**Finding the thickness of a film with (001) faces that gives SiO2 (P4_12_12) a target mean nearest-neighbour distance**

We search for the thickness of a film with (001) faces at which the mean nearest-neighbour distance of SiO2 (P4_12_12) reaches 1.593 Å within 0.002 Å, computing each run with PBEsol in the unnamed plane-wave code. The setup permits runs at 5.3, 10.6, 15.8 and 21.1 Å. No intermediate or further settings enter the calculation.

At 15.8 Å, the first calculation yields 1.603 Å. Too high. A single run gives no direction, so we add a run at 21.1 Å, which yields 1.606 Å.

The direction is wrong. We switch to the other side with a run at 10.6 Å, which yields 1.594 Å. This is close enough to the target of 1.593 Å, and the protocol ends after three runs.